# The pressure at which MoSi2 (I4/mmm) reaches a desired Poisson's ratio

To find where the Poisson's ratio of MoSi2 (I4/mmm) comes to 0.174, within 0.001, we vary the pressure and calculate each setting with PBEsol in VASP. We can compute the crystal only at 0, 5, 10 and 15 GPa.

Starting at 15 GPa, we get 0.191. The search starts at an extreme setting, and the value there is too high. That leaves only one direction to go. Setting 10 GPa comes next and yields 0.183. A linear estimate from the last two results points to about 4.4 GPa. We run the closest setting, 5 GPa, and get 0.174. This one is within the tolerance, and the search finishes.

The following table collects each calculation from the text, in the sequence in which it ran.

\begin{tabular}{lr}
\hline
pressure (GPa) & Poisson's ratio \\
\hline
15 & 0.191 \\
10 & 0.183 \\
5 & 0.174 \\
\hline
\end{tabular}